Using revPBE+D3(BJ) in SIESTA 5.4.2, we look for the biaxial strain in the (001) plane at which MgZn2Sn3O6 (Pm) reaches a band gap of 1.43 eV, allowing a deviation of 0.01 eV. The atomic positions and cell shapes had already been relaxed with PBE+D3(BJ) before the present calculations. We cannot choose the setting freely, because runs are possible only at -1.5, -1, -0.5 and 0 %.

Our first run is at 0 %. It gives 1.47 eV. Since the first run, made at the end of the range, gave a value that was too high, every setting that could lower it lies on the same side. We take -0.5 % next and find 1.41 eV. The search therefore ends without a setting that reaches the target within the tolerance. The results for -0.5 % and 0 %, which sit next to each other in the range, bracket the target of 1.43 eV, but both lie outside the tolerance. The best we can report is -0.5 %, with 1.41 eV, and a linear interpolation places the target at roughly -0.33 %.